Calculations with PBEsol in the unnamed code were used to find the pressure that brings the lattice parameter a of Ga4InAs5 (R3m) to 3.991 Å within 0.007 Å. The computed settings are restricted to 0, 2, 4 and 8 GPa.

The initial calculation at 0 GPa yields 4.061 Å. The result is too high. The side of the next step is fixed by the fact that pressure usually shortens the lattice parameters, and the run at 4 GPa gave 3.987 Å.

The deviation from the target of 3.991 Å is within the tolerance, and the search ends after two runs. Interpolation between the runs places exactly 3.991 Å at about 3.78 GPa.